The search concerns 11 crystals of space group P-43m that contain germanium, of which one with a lattice parameter a of 5.666 Å (within 0.060 Å) is wanted. Each lattice parameter a is calculated separately with AM05 in VASP.

Values of the mean atomic mass are known for all candidates and are summarised below.

| candidate | mean atomic mass (u) |
|---|---|
| Si3Ge4Sn | 62 |
| GeC7 | 20 |
| Si4GeC3 | 28 |
| Ti4PdPt3Ge4 | 98 |
| Zr4PdPt3Ge4 | 112 |
| Si4Ge3C | 43 |
| Hf4PdPt3Ge4 | 141 |
| SiGe4Sn3 | 84 |
| Si7Ge | 34 |
| SiGe7 | 67 |
| Si3Ge5 | 56 |

The choice is guided by earlier results for crystals of space group P-43m that contain germanium, in which those with a higher mean atomic mass mostly have a larger lattice parameter a.

As the first candidate, Si4GeC3 is calculated, and its lattice parameter a comes out as 4.658 Å.

As the value is too low, SiGe4Sn3 is calculated next, its mean atomic mass being higher at 84 u. The result is 5.990 Å.

With a straight line through the last two results, the target is placed at a mean atomic mass of about 70 u. Of the candidates left, SiGe7 is nearest, at 67 u, and the result is 5.668 Å.

The target is met by this crystal, so no further candidates are examined.